One candidate at a time, EAM runs in LAMMPS look for a crystal among 13 films that contain aluminium with a surface energy of 1.356 J/m², within 0.060 J/m².

Each candidate's mean nearest-neighbour distance, taken from earlier calculations:

\begin{tabular}{lrrr}
\hline
candidate & crystal structure & film & mean nearest-neighbour distance (Å) \\
\hline
Al2Cu3(001) & C2/m & 12.7 Å & 2.512 \\
AlCoCu(11-20) & P3m1 & 6.7 Å & 2.521 \\
Al3Pt2(0001) & P-3m1 & 15.7 Å & 2.573 \\
MgAl(10-10) & R-3m & 8.8 Å & 2.875 \\
TiAl2CoPt2(010) & Amm2 & 7.8 Å & 2.647 \\
AlFe3(110) & Fm-3m & 4.1 Å & 2.494 \\
TiAl(10-10) & P-3m1 & 10.2 Å & 2.786 \\
Al3Ag(111) & Cu3Au type & 14.1 Å & 2.831 \\
AlCu3Pt4(100) & I4/mmm & 7.9 Å & 2.593 \\
Al7Cu(110) & Pmmm & 11.4 Å & 2.759 \\
AlCuAg2(11-20) & P3m1 & 4.2 Å & 2.657 \\
Al2CoNi2(010) & Imm2 & 7.0 Å & 2.426 \\
Al7Ni(11-20) & P-6m2 & 7.1 Å & 2.663 \\
\hline
\end{tabular}

For films that contain aluminium, earlier results suggest that the surface energy is mostly lower where the mean nearest-neighbour distance is larger, so the choice follows the mean nearest-neighbour distance.

Starting with TiAl(10-10), the calculated surface energy is 1.087 J/m². Since the result falls short of the target, the next candidate is chosen with a smaller mean nearest-neighbour distance. This is Al7Ni(11-20), with a mean nearest-neighbour distance of 2.663 Å, and its calculation yields 1.132 J/m². The result is too low. Next comes AlCu3Pt4(100), whose mean nearest-neighbour distance is smaller (2.593 Å). It gives 2.277 J/m². A straight line through the last two results puts the target at a mean nearest-neighbour distance of about 2.649 Å. Of those left, TiAl2CoPt2(010) comes nearest (2.647 Å) and gives 1.672 J/m². Linear estimate: a mean nearest-neighbour distance of about 2.675 Å. Nearest remaining candidate AlCuAg2(11-20) (2.657 Å), result 1.270 J/m². Search closed without a match. The results so far and the search rule place the wanted crystal at a mean nearest-neighbour distance between 2.647 Å and 2.657 Å, but none of the untried candidates falls in that range. The closest result was that of AlCuAg2(11-20), at 1.270 J/m².